Calculations with PBEsol, run in VASP 6.6.1, were used to find the pressure that brings the lattice parameter b of VMoSi3Ge (Amm2) to 4.4744 Å, allowing a deviation of 0.0020 Å. For this question the available runs cover 0, 1.5, 3 and 4.5 GPa only.

The first run, at 0 GPa, gives 4.5100 Å. So far the result is too high. It is known that pressure usually shortens the lattice parameters, so 3 GPa is the natural next step, and it gives 4.4857 Å. By a linear estimate from the last two runs, the target should lie near 4.4 GPa. Using the closest available setting, 4.5 GPa, gives 4.4741 Å. The result lies within the allowed deviation from the target, so the search ends after three runs.